# Finding a crystal with a given volume per atom among crystals that contain scandium

Which of 11 crystals that contain scandium has a volume per atom of 22.00 Å³, within 0.20 Å³? We calculate the volume per atom with PET-OMat-S in UPET, one candidate at a time.

The table below lists the mean atomic mass of each candidate, which is already known.

| candidate | mean atomic mass (u) |
|---|---|
| YScIn2N4 (P3m1) | 52.4 |
| ScTaPb2O6 (Fm-3m) | 73.6 |
| Y2Sc3N5 (I4/mmm) | 38.3 |
| ScAlIn2N4 (C2) | 44.7 |
| Y3Sc2AlN6 (P3m1) | 39.0 |
| ScInO3 (R32) | 41.6 |
| SrScCu10 (P6/mmm) | 64.0 |
| Sc3V3N8 (P-6) | 28.6 |
| Sc3TiN4 (Pm-3m) | 29.8 |
| ScCd2 (I4_1/amd) | 89.9 |
| YSc6InN8 (C2/m) | 36.6 |

For crystals that contain scandium, a higher mean atomic mass mostly goes with a larger volume per atom, according to earlier results. This helps us decide which candidate to try. Starting with SrScCu10, we get a volume per atom of 14.98 Å³. Too low. Next is ScCd2, whose mean atomic mass is higher, at 89.9 u. Its result is 22.01 Å³. This is within the tolerance, so this crystal is the one we were looking for.